The aim is to identify, among 12 crystals that contain zirconium, one with a bulk modulus of 257.87 GPa (within 6.00 GPa), calculating candidates one after another with PET-OMAD-S in UPET.

The formation energy of each candidate, known from earlier calculations, is listed in the following table.

```
candidate      structure  formation energy (eV/atom)
ZrAlAu      half-Heusler                      -0.589
ZrHfIn              Ima2                      -0.158
ZrWSi3Ge            Amm2                      -0.356
MgZrOs2C4           P4mm                       0.369
Zr2Nb2CN3           P4mm                      -1.433
ZrNb2PdSi4            Pm                      -0.625
ZrW2MoN4            P3m1                      -0.718
ZrTiW2C4            C2/m                      -0.499
ZrHf2TiN4           Cmmm                      -1.937
Zr3HfC3N             R3m                      -1.254
ZrHf3Si4              Pm                      -0.930
ZrHf3CN3            Amm2                      -1.766
```

The choice of candidates was guided by earlier results for crystals that contain zirconium, in which those with a higher formation energy mostly show a lower bulk modulus.

1. First in line is ZrW2MoN4, yielding 323.43 GPa.
2. As the value is above the target, ZrHfIn is chosen next for its higher formation energy of -0.158 eV/atom, and it gives 103.32 GPa.
3. A straight line through the last two results puts the target at a formation energy of about -0.551 eV/atom. Of the remaining candidates, ZrAlAu comes nearest (-0.589 eV/atom) and gives 130.63 GPa.
4. Since the value is below the target, the next choice is ZrNb2PdSi4, whose formation energy is lower at -0.625 eV/atom. The result is 160.90 GPa.

Based on the results so far and the rule guiding the search, the sought crystal should have a formation energy between -0.718 eV/atom and -0.625 eV/atom. None of the untried candidates falls in this interval, so the search ended without a match after four runs. The closest result was that of ZrW2MoN4, at 323.43 GPa.